**Adjusting share of Ga replaced by In to reach a chosen formation energy in Ga3AsP2 (Cc)**

Aim of this series: the share of Ga replaced by In giving Ga3AsP2 (Cc) a formation energy of -0.3768 eV/atom within 0.0090 eV/atom, found from runs with PBEsol in the unnamed code. We could run the calculations at 0, 33.3, 66.7, 83.3 and 100 %, and at no other settings.

Started at 100 %. Result: -0.2025 eV/atom. The result of the first run, made at an end of the range of settings, was too high. That left only the settings on one side. 66.7 % was tried next and gave -0.2503 eV/atom.

Right direction, too short a step. Continued to 33.3 %: -0.3038 eV/atom. Since the last step had not gone far enough, the next run went further, to 0 %, and gave -0.3757 eV/atom. The search ended here, since the result was inside the tolerance. Total: four runs.